Searching among crystals of space group P-6m2 for a crystal with a chosen maximum zone-centre phonon frequency without LO shift

The aim is to find which of 14 crystals of space group P-6m2 has a maximum zone-centre phonon frequency without LO shift of 307 cm⁻¹, within 20 cm⁻¹, calculating one candidate at a time with MACE-MPA-0 in MACE. Listed here is bulk modulus for the candidates, as found in earlier calculations.

| candidate | bulk modulus (GPa) |
|---|---|
| ZnIn2GeO6 | 113.29 |
| ZnHgS2 | 53.37 |
| InNi6Sn | 158.04 |
| V4ZnPbC2 | 158.90 |
| YGaIn2O6 | 146.10 |
| Mg3ZnSe4 | 47.96 |
| TaNb5N6 | 348.34 |
| Ge3Pb | 47.48 |
| Cr3Fe3Bi2 | 38.42 |
| Lu2Se2S | 60.51 |
| WMo7N8 | 422.04 |
| SrCaO2 | 94.52 |
| LaGaGe | 67.47 |
| Y2AgAuO4 | 105.14 |

For crystals of space group P-6m2, earlier results indicate that maximum zone-centre phonon frequency without LO shift is mostly higher where bulk modulus is higher. The search uses this to pick candidates.

A first calculation on SrCaO2 yields 467 cm⁻¹.

Since the result is above the target, Cr3Fe3Bi2 is chosen next for its lower bulk modulus of 38.42 GPa. Its result is 171 cm⁻¹.

From the last two results, a straight line points to a bulk modulus of about 64.20 GPa. Closest to that is LaGaGe, with 67.47 GPa, which gives 242 cm⁻¹.

With three runs completed, the search comes to an end without finding the wanted crystal. Both the results and the rule behind the search point to a bulk modulus between 67.47 GPa and 94.52 GPa. Among the candidates not yet computed, none has a value in that interval. The best result remains LaGaGe's, with 242 cm⁻¹.